## The share of Li replaced by Na at which Li3BrCl2 (Immm) reaches a target density

At which share of Li replaced by Na does the density of Li3BrCl2 (Immm) come to 2.73 g/cm³, within 0.01 g/cm³? We determine this with PBEsol in VASP. Only the settings 0, 16.7, 50, 83.3 and 100 % are open to calculation.

We start at 50 % and obtain 2.64 g/cm³. The result falls short of the target, but one run alone does not indicate the direction. A second run at 0 % gives 2.72 g/cm³. The result meets the target within the tolerance, and the search stops after two runs.